Calculations with PBE in Quantum ESPRESSO 7.5 were run for AlGa3O6 (Cm) to find the pressure giving a lattice parameter a of 12.063 Å, within 0.020 Å. Runs could be carried out only at 0, 2.5, 5, 7.5 and 10 GPa.

The search began with a run at 5 GPa and a result of 12.149 Å.

So far the value had been too high. It is established that pressure usually shortens the lattice parameters, so 7.5 GPa was chosen for the next run, and it gave 12.072 Å.

That result was close enough to 12.063 Å, so the search stopped after two runs.